### On the biaxial strain in the (001) plane required for a prescribed Debye temperature of BeSO4 (I-4)

We determine the biaxial strain in the (001) plane at which the Debye temperature of BeSO4 (I-4) reaches 529.98 K to within 0.90 K, using PBEsol calculations performed with Quantum ESPRESSO. The set of settings at which runs were possible comprises -2, -1, 0, +1 and +2 % and no others.

The first run, at +1 %, gives 520.53 K. The value lies below the target. To establish the direction of change, a second run at +2 % is made, giving 517.34 K. A straight line through the last two runs reaches the target at approximately -2.0 %. The nearest available setting, -2 %, gives 535.38 K. A linear estimate from the last two runs gives about -0.8 %. The nearest setting that can be used is -1 %, yielding 530.36 K. This value lies within the tolerance, and the search therefore ends after four runs.